Can one of 11 crystals of space group Cm reach a band gap of 2.764 eV? A match within 0.100 eV counts. We test candidates one after another with PBE, run in SIESTA 5.4.2. The structures themselves were not relaxed here. That was done before, with PBEsol.

The mean atomic mass of every candidate is already known. The table lists it.

| candidate | mean atomic mass (u) |
|---|---|
| ScInN2 | 47 |
| Al5InP6 | 36 |
| Sc4In2O9 | 37 |
| TaVH | 78 |
| Mn2PCl | 44 |
| Al2Ga3InSb6 | 92 |
| Sc2AlGaO6 | 28 |
| Ga5In2Sb5As2 | 95 |
| ZrHf3Si8 | 71 |
| Al8AsP7 | 32 |
| SiSn | 73 |

Among crystals of space group Cm, a higher mean atomic mass mostly goes with a smaller band gap, according to earlier results. The search uses this to pick the next candidate.

1. The search begins with TaVH. The calculation gives 0.000 eV.
2. To bring the value up, we need a lower mean atomic mass. Sc2AlGaO6 has 28 u and gives 2.856 eV.

So the search has found its crystal. It took two runs.